To find where the minimum direct gap of WO3 (P-42_1m) comes to 3.000 eV, within 0.008 eV, we vary the strain along [110] under uniaxial stress and calculate each setting with HSE06@PBE in GPAW. A prior relaxation with r2SCAN fixes the crystal structures used here. Each candidate setting must come from this list: 0, +0.5, +1 and +1.5 %.

Starting at 0 %, we get 2.898 eV. The search starts at an extreme setting, and the value there is too low. That leaves only one direction to go. Setting +0.5 % comes next and yields 2.943 eV. Drawing a straight line through the two latest points puts the target near +1.13 %. At +1 %, the nearest setting we can use, the value is 3.002 eV. This result lies close enough to the target of 3.000 eV, and the search ends after three runs.